The pressure at which ZnS (R3m) reaches a chosen minimum direct gap

I looked for the pressure at which ZnS (R3m) has a minimum direct gap of 2.24 eV, allowing 0.03 eV either way, using optB88-vdW in CP2K. Before these calculations, the structures were relaxed with PBEsol. Please keep in mind that the runs are restricted to 0, 3, 6 and 9 GPa.

At 0 GPa, the first calculation gave 2.15 eV.
3 GPa was tried next, because the first run, made at the end of the range of settings, gave a value that was too low and left candidates on one side only. It gave 2.32 eV.
No setting meets the requirement. The target of 2.24 eV lies between the results for 0 GPa and 3 GPa, which are neighbouring settings, but neither result is within the tolerance. The closer of the two is 3 GPa, with 2.32 eV. A straight line between the two results reaches 2.24 eV at about 1.6 GPa.